Tuning the mean nearest-neighbour distance of Zr6CN3 (R3) by strain along [0001] under uniaxial stress

This section determines, by calculation with PBE in the unnamed code, the strain along [0001] under uniaxial stress that gives Zr6CN3 (R3) a mean nearest-neighbour distance of 2.283 Å to within 0.001 Å. At settings other than 0, +0.75, +1.5 and +2.25 %, no runs could be done.

A first run is made at 0 %. It gives 2.275 Å.

It is known that stretching a crystal usually moves its atoms apart. With the current value too low, the search therefore moves to +0.75 %, where the result is 2.279 Å.

Drawing a straight line through the two most recent results gives an estimate of about +1.50 %. At the nearest available setting, +1.5 %, the value is 2.283 Å.

The result therefore agrees with the target of 2.283 Å within the tolerance, and no further run is needed.